We searched among 12 crystals of space group Pm for one with a density of 4.0 g/cm³, within 0.1 g/cm³, calculating the density of one candidate at a time with rVV10 in the unnamed code.

The table below listed the candidates with their mean atomic mass, which was known before the search began.

| candidate | mean atomic mass (u) |
|---|---|
| ZrPtAs2Br2 | 99.33 |
| In2Bi2Te3S3 | 112.66 |
| TiSnPb2S6 | 77.33 |
| Ga2Bi2Te3S3 | 103.64 |
| Al2Bi2Te3S3 | 95.09 |
| SnPbSeS | 109.24 |
| ZnSnS2 | 62.05 |
| ZrW2MoTe8 | 131.30 |
| SnPb3Te2Se2 | 144.18 |
| Al4B4PN7 | 17.51 |
| VMo3Te5S3 | 89.41 |
| Ge2SnPbSe2S2 | 86.65 |

Among crystals of space group Pm, earlier results showed that the density was mostly higher where the mean atomic mass was higher. The search followed this trend.

Starting with SnPb3Te2Se2, we found a density of 7.2 g/cm³.

The last value exceeded the target, so TiSnPb2S6, with its lower mean atomic mass of 77.33 u, was calculated next, giving 4.9 g/cm³.

A straight line through the last two results put the target at a mean atomic mass of about 51.17 u. Of the remaining candidates, ZnSnS2 came nearest, at 62.05 u, and gave 4.0 g/cm³.

This crystal fell within the tolerance, so the search was complete after three runs.